# How the share of N replaced by As sets the density of GaIn3N4 (Pm)

Calculations with PET-MAD-S 1.6, run in UPET 0.3.1, are used to find the share of N replaced by As that brings the density of GaIn3N4 (Pm) to 6.19 g/cm³, allowing 0.06 g/cm³ either way. Any answer has to come from a short list, since runs are available at 0, 25, 50, 87.5 and 100 % and nowhere in between.

We begin at 100 %, which yields 5.49 g/cm³. The search began at an extreme setting, and the result came out too low. That leaves settings on one side only. Trying 87.5 % next gives 5.65 g/cm³.

On a straight line through the last two points, the target falls at about 45 %. The closest setting we can use is 50 %, and it yields 6.16 g/cm³. The result is within the tolerance, so the search finishes after three runs.